Finding the biaxial strain in the (001) plane that gives Al2SbAs (P-4m2) a wanted minimum direct gap

We want the minimum direct gap of Al2SbAs (P-4m2) to be 0.450 eV, within 0.009 eV, and vary the biaxial strain in the (001) plane to get there. The calculations use LDA in FLEUR. The crystal structures were relaxed beforehand with PBEsol, a different method from the one used for these values. Only the following settings can be run: 0, +1, +2 and +3 %.

The first run, at 0 %, gives 0.626 eV.
First run: extreme setting, value too high. Only the settings on one side remain, so +2 % comes next. Result: 0.540 eV.
The change went the right way, so we go on to +3 %. The result is 0.444 eV.
The result falls within the tolerance. No further runs are needed.

All runs from this search are collected below in the order they were carried out.

<table>
<tr><th>strain (%)</th><th>minimum direct gap (eV)</th></tr>
<tr><td>0</td><td>0.626</td></tr>
<tr><td>2</td><td>0.540</td></tr>
<tr><td>3</td><td>0.444</td></tr>
</table>